The task is to pick out, from 9 crystals that contain lithium, one that has an elastic constant C44 of 14.6 GPa within 2.0 GPa. We calculate the elastic constant C44 for a single candidate at a time with PET-OMat-S, run in UPET 0.3.1.

We can draw on earlier calculations here, since they give the volume per atom of every candidate. The table that follows summarizes them.

```json
[
  {"candidate": "NaLi2As (Heusler)", "volume per atom (Å³)": 16.642},
  {"candidate": "LiPd2Sb (Heusler)", "volume per atom (Å³)": 16.177},
  {"candidate": "Li8TaO6 (R-3)", "volume per atom (Å³)": 8.856},
  {"candidate": "Li6SeS2 (I4/mmm)", "volume per atom (Å³)": 16.259},
  {"candidate": "Li4Pt (Im-3m)", "volume per atom (Å³)": 19.622},
  {"candidate": "Li2AlPt (F-43m)", "volume per atom (Å³)": 13.804},
  {"candidate": "LiAgOs2O6 (R32)", "volume per atom (Å³)": 11.005},
  {"candidate": "NaLiCu2Te2 (P-3m1)", "volume per atom (Å³)": 21.252},
  {"candidate": "Li2MnCoAs2 (P-4m2)", "volume per atom (Å³)": 14.775}
]
```

A helpful pattern comes from earlier results for crystals that contain lithium: when the volume per atom is larger, the elastic constant C44 is mostly lower. We use this to decide where to look.

A first calculation for LiAgOs2O6 gives 88.0 GPa.

This is too high, so we next try a crystal with a larger volume per atom: NaLiCu2Te2, whose volume per atom is 21.252 Å³. It gives 3.6 GPa.

A linear estimate from the last two results gives a volume per atom of about 19.916 Å³. The closest remaining candidate is Li4Pt, at 19.622 Å³. The result is 13.5 GPa.

With this result we have found the crystal we were after, and no further calculations are needed. In total, the search for 14.6 GPa took three runs.